At which shear strain between [001] and [100] does the minimum direct gap of SiO2 (P4_32_12) reach 5.486 eV, within 0.005 eV? This is answered with LDA calculations in VASP. The available settings are 0, +2.25, +4.5 and +6.75 %. Runs at other values are not possible.

We start at 0 % and obtain 5.505 eV. First run: extreme setting, value too high. Only the settings on one side remain, so +2.25 % comes next. Result: 5.488 eV. Since this lies within the tolerance, the setting is accepted and the search ends.